# Cd3TeSe2 (Cmc2_1): the biaxial strain in the (010) plane needed for a target density

The aim is the biaxial strain in the (010) plane at which the density of Cd3TeSe2 (Cmc2_1) comes to 5.74 g/cm³, within 0.01 g/cm³. The runs use PBEsol in SIESTA 5.4.2. Calculations are available only at -2, -1, 0, +1 and +2 %.

At 0 %, the first run yields 5.80 g/cm³.

It is known that stretching a crystal usually lowers its density. The value so far is too high, so the search continues with +2 %, which yields 5.69 g/cm³.

Drawing a straight line through the last two points puts the target near +1.1 %. At +1 %, the nearest available setting, the value is 5.74 g/cm³.

That result meets the target of 5.74 g/cm³ within the tolerance. The search stops after three runs.